The aim is to locate the pressure for which the mean nearest-neighbour distance of HfRuPb2O6 (P4/mmm) comes to 2.170 Å within 0.002 Å, using PBE in the unnamed plane-wave code. The calculations can only be done at 0, 3, 6 and 9 GPa, not at values in between.

A first calculation at 6 GPa comes out at 2.160 Å.

Because pressure usually brings the atoms closer together, a result that is too low points toward 0 GPa. Running that setting gives 2.182 Å.

Following a linear estimate based on the last two runs, the target lies near 3.3 GPa. The nearest available choice, 3 GPa, gives 2.171 Å.

The result is within the tolerance, which ends the search after three runs.

To keep track of everything, I have put all the runs in one table, in the order they were done.

```
pressure (GPa)  mean nearest-neighbour distance (Å)
6                                             2.160
0                                             2.182
3                                             2.171
```